A minimum direct gap of 2.4 eV, within 0.2 eV, is sought among 11 crystals of three elements. Candidates are calculated one after another with G0W0@PBEsol in VASP. Before the calculations, all structures were relaxed with PBEsol.

The table lists the candidates with their known mean atomic mass.

```
candidate                  mean atomic mass (u)
CdZnS2 (R3m)                                 60
NbAlO4 (P-4m2)                               31
Zr3HfO8 (P2)                                 48
Al3AsP2 (P3m1)                               36
ZnBeS2 (P-4m2)                               35
SiGe3O8 (R-3)                                31
Ga2InN3 (P-3m1)                              49
BaHgTe2 (R-3m)                              148
NaPt2S3 (R-3m)                               85
ZrSiO4 (F-43m)                               31
RbMgF3 (cubic perovskite)                    33
```

The search was guided by earlier results for crystals of three elements. In these, the minimum direct gap is mostly smaller where the mean atomic mass is higher.

The first candidate is NbAlO4. Its minimum direct gap is 3.7 eV. The result is above the target. So the next candidate has a higher mean atomic mass: Zr3HfO8, at 48 u. It gives 6.1 eV. Contrary to the rule of thumb, Zr3HfO8 gives a result further from the target. The mean atomic mass does not account for everything. The search continues. Since the value is too high, we look for a higher mean atomic mass. NaPt2S3 has 85 u. It gives 1.7 eV. The result is too low. The next crystal, CdZnS2, has a lower mean atomic mass of 60 u. It yields 2.3 eV. This is the crystal that was looked for. No further crystals were checked.